Among 11 films with (100) faces, the aim is to find one whose electron affinity equals 4.75 eV to within 0.05 eV. Candidates are calculated one after another with LDA in PySCF 2.15.1. Structural relaxation preceded these calculations and was performed with r2SCAN. Earlier calculations provide the band gap for all candidates. These values are collected below.

<table>
<tr><th>candidate</th><th>crystal structure</th><th>film</th><th>band gap (eV)</th></tr>
<tr><td>Pb2SeS(100)</td><td>P4/nmm</td><td>8.5 Å</td><td>1.0</td></tr>
<tr><td>Al5As3P2(100)</td><td>I-4m2</td><td>5.9 Å</td><td>0.3</td></tr>
<tr><td>SnPb2Se3(100)</td><td>I4/mmm</td><td>4.3 Å</td><td>1.2</td></tr>
<tr><td>Si3Sn(100)</td><td>Pmn2_1</td><td>4.0 Å, H-capped</td><td>2.0</td></tr>
<tr><td>ZrBN2Cl(100)</td><td>I-4m2</td><td>5.9 Å</td><td>1.7</td></tr>
<tr><td>Ag3PSe4(100)</td><td>Pmn2_1</td><td>7.8 Å</td><td>1.2</td></tr>
<tr><td>Cd2SeS(100)</td><td>P4/nmm</td><td>8.0 Å</td><td>0.6</td></tr>
<tr><td>Pb5SeS4(100)</td><td>C2/m</td><td>18.5 Å</td><td>0.5</td></tr>
<tr><td>Pb7SeS6(100)</td><td>C2/m</td><td>8.6 Å</td><td>0.6</td></tr>
<tr><td>Ag2S(100)</td><td>P4_32_12</td><td>8.9 Å</td><td>0.8</td></tr>
<tr><td>B3Sb2As(100)</td><td>Imm2</td><td>7.2 Å</td><td>0.4</td></tr>
</table>

Within films with (100) faces, earlier results link a larger band gap to a smaller value of electron affinity in most cases. The candidates are chosen accordingly.

The calculation for Pb5SeS4(100), taken first, yields 4.23 eV. Because the result is too low, Al5As3P2(100) is calculated next. Its band gap of 0.3 eV is smaller, and it yields 5.17 eV. A linear estimate from the last two results puts the target near a band gap of 0.4 eV. The nearest remaining candidate is B3Sb2As(100) (0.4 eV), which yields 4.77 eV. With this result the search for a crystal matching 4.75 eV is complete.